# Search over share of C replaced by Sn for a chosen volume per atom of C (diamond)

For C (diamond), the share of C replaced by Sn that gives a volume per atom of 7.693 Å³, within 1.000 Å³, is sought with AM05+SOC calculations in VASP. Only the settings 0, 12.5, 50, 87.5 and 100 % are available for runs.

At 50 %, the result is 16.074 Å³. Too high so far. With a single run the direction is unknown, so 87.5 % is tried next: 29.575 Å³. On a straight line through the last two points, the target lies at about 27 %. A run at the nearest setting, 12.5 %, gives 7.982 Å³. The result lies within tolerance, and the search is complete after three runs.